Among 13 sheets that contain oxygen, a crystal with an ionisation energy of 4.9 eV, within 0.1 eV, was sought by calculating the ionisation energy of one candidate after another with rev-vdW-DF2 in VASP.

The table below lists the candidates together with their mean nearest-neighbour distance, taken from earlier calculations.

| candidate | form | mean nearest-neighbour distance (Å) |
|---|---|---|
| Tl2O | 2 layers | 2.551 |
| TiGeO3 | 2 layers | 1.933 |
| CrClO | 2 layers | 2.091 |
| GePbO2 | single layer | 2.002 |
| PbSeO3 | 2 layers | 1.860 |
| GeSiO3 | 2 layers | 1.827 |
| ZnPtO2 | 3 layers | 2.060 |
| B2O3 | 3 layers | 1.374 |
| WMoBr4O4 | 2 layers | 2.056 |
| CrWO6 | single layer | 1.721 |
| Hg2MoO4 | 2 layers | 1.917 |
| NiPO3 | single layer | 1.678 |
| NiO2 | 3 layers | 1.876 |

Among sheets that contain oxygen, a larger mean nearest-neighbour distance has in earlier results mostly gone with a lower ionisation energy, which served as a guide in choosing the next candidate. For GeSiO3, the first crystal calculated, the ionisation energy is 5.7 eV. This is too high, so a crystal with a larger mean nearest-neighbour distance is taken next: GePbO2, with a mean nearest-neighbour distance of 2.002 Å. It gives 4.8 eV. Its result meets the target of 4.9 eV within the tolerance, which identifies it as the crystal sought.